Tuning AlInCu2O4 (P-3m1) to a wanted volume per atom by varying the biaxial strain in the (0001) plane

To find the biaxial strain in the (0001) plane that brings the volume per atom of AlInCu2O4 (P-3m1) to 11.86 Å³ (within 0.02 Å³), I ran a series of PBE+D3(BJ) calculations with SIESTA 5.4.2. For this one, runs can be done at -2.4, -1.6, -0.8 and 0 % and nowhere in between.

The run at −1.6 % is the starting point, and it yields 11.72 Å³.

The value so far is too low. Since stretching a crystal usually gives it more volume, the next setting to try is −0.8 %, and that gives 11.87 Å³.

The result is within the tolerance around the target, which ends the search after two runs.